The task is to pick, from 8 crystals of space group P6_3mc, a crystal with a density of 4.82 g/cm³ within 0.10 g/cm³. We calculate the density with MS2 in VASP 6.6.1, one candidate at a time. For each candidate, the mean atomic mass is known in advance, as listed here.

```
candidate  mean atomic mass (u)
Cd2SeS                       84
HfC                          95
MgHgSe2                      96
Zn2SeS                       60
K2NaSb                       56
SiC                          20
MgPbSe2                      97
SnSiO4                       35
```

Earlier results for crystals of space group P6_3mc show that those with a higher mean atomic mass mostly have a higher density. This guides the choice of the next candidate.

The first candidate is HfC, and its density comes out as 11.17 g/cm³. This is too high, so we turn to a crystal with a lower mean atomic mass: SiC, with 20 u. It gives 3.23 g/cm³. A linear estimate from the last two results suggests a mean atomic mass near 35 u. The closest remaining candidate is SnSiO4, at 35 u, which yields 2.61 g/cm³. Against expectation, SnSiO4 moved away from the target, a reminder that the mean atomic mass is only a rough guide. Since the result is too low, we move to Zn2SeS, whose mean atomic mass of 60 u is higher. Its result is 4.77 g/cm³. This is the crystal that was sought, so the search ends here.